At what strain along [100] under uniaxial stress does TlCu2Se2 (I4/mmm) have a volume per atom of 20.091 Å³, within 0.020 Å³? This is determined by calculation, using PBEsol in GPAW. Calculations can only be run at the following settings: -1.5, 0, +1.5 and +3 %.

Starting at +1.5 %, the value obtained is 20.305 Å³. With the current result too high, the search moves to 0 %, because stretching a crystal usually gives it more volume. The new value is 20.202 Å³. A straight line through the last two runs suggests −1.6 %. The nearest setting that can be used is −1.5 %, giving 20.092 Å³. This meets the target of 20.091 Å³ within tolerance. The search is complete after three runs.

For reference, all runs are tabulated below in chronological order.

| strain (%) | volume per atom (Å³) |
|---|---|
| 1.5 | 20.305 |
| 0 | 20.202 |
| −1.5 | 20.092 |